Using GPAW 26.7.0 with PBEsol, the maximum atomic spin moment is calculated for one candidate at a time, to find which of 15 films with (001) faces has a value of 0.756 μB, within 0.080 μB.

From previous calculations, the density of states near the Fermi level is known for all of the candidates. These values are collected in the table.

| candidate | crystal structure | film | DOS within 0.2 eV of the Fermi level (states/eV per atom) |
|---|---|---|---|
| Ni2Au5Pd3(001) | – | 12 Å, Ni at the surface | 1.13 |
| FeB(001) | Cmcm | 4.4 Å | 0.86 |
| CoCu(001) | Pmmn | 20.1 Å | 0.90 |
| Co3Cu2(001) | C2/m | 11.8 Å | 1.03 |
| FeCo(001) | P2/c | 5.7 Å | 1.08 |
| CrGeTe2(001) | Pnnm | 6.1 Å | 0.50 |
| MnP(001) | Pnma | 5.8 Å | 0.78 |
| FeMoSi2(001) | – | 9 Å, Mo at the surface | 0.94 |
| Fe2Si(001) | I4/mmm | 17.6 Å | 0.88 |
| FeNi(001) | Pmma | 4.3 Å | 0.69 |
| Co3Ni2(001) | C2/m | 7.7 Å | 1.31 |
| Co4Ni(001) | Immm | 12.2 Å | 1.17 |
| NiPd(001) | – | 9 Å, Pd at the surface | 1.49 |
| MnAlGe(001) | P4/nmm | 5.8 Å | 0.43 |
| Ni3Pt2(001) | C2/m | 12.4 Å | 1.52 |

Earlier results for films with (001) faces show that those with a higher density of states near the Fermi level mostly have a lower value of the maximum atomic spin moment. This was used to guide the choice of candidates.

The first candidate is Co3Cu2(001), and its maximum atomic spin moment comes out as 1.704 μB. The value is too high. The next choice is therefore NiPd(001), which has a higher density of states near the Fermi level of 1.49 states/eV per atom, and its result is 0.864 μB. Since the result is above the target, a crystal with a higher density of states near the Fermi level is chosen next. This is Ni3Pt2(001), whose density of states near the Fermi level is 1.52 states/eV per atom, and it gives 0.804 μB. Since this lies within the tolerance, this crystal is the one being searched for.